### Finding a crystal with a target work function among films that contain silicon

Among 10 films that contain silicon, I looked for one with a work function of 3.30 eV (within 0.03 eV), calculating candidates one by one with r2SCAN in VASP 6.6.1. Listed here is the mean nearest-neighbour distance of each candidate, as obtained in earlier calculations.

| candidate | crystal structure | film | mean nearest-neighbour distance (Å) |
|---|---|---|---|
| WSi2(110) | I4/mmm | 6.8 Å | 2.5253 |
| CrMoSi2(001) | P2_1 | 9.4 Å | 2.3917 |
| TiSiGe(010) | Fdd2 | 6.5 Å | 2.5953 |
| SrSi2(110) | I4_1/amd | 14.0 Å | 2.6051 |
| TiNiSi4(101) | P4/mmm | 6.3 Å | 2.3532 |
| IrSi(001) | P2_13 | 9.5 Å | 2.4200 |
| PtRuSiGe(001) | P2_1 | 14.8 Å | 2.3731 |
| TaWSi(010) | Ima2 | 9.0 Å | 2.5425 |
| LaOs2Si2(100) | I4/mmm | 4.2 Å | 2.5318 |
| TiWSi2(100) | Pmn2_1 | 6.0 Å | 2.4484 |

For films that contain silicon, previous results indicate that the mean nearest-neighbour distance and the work function tend to move in opposite directions: where the mean nearest-neighbour distance is larger, the work function is mostly smaller. This informs the order of candidates. For the first candidate, WSi2(110), the work function comes out as 4.32 eV. That is too high, so the next candidate should have a larger mean nearest-neighbour distance: SrSi2(110), at 2.6051 Å. It gave 3.32 eV. The result agrees with 3.30 eV, which identifies this crystal as the one sought.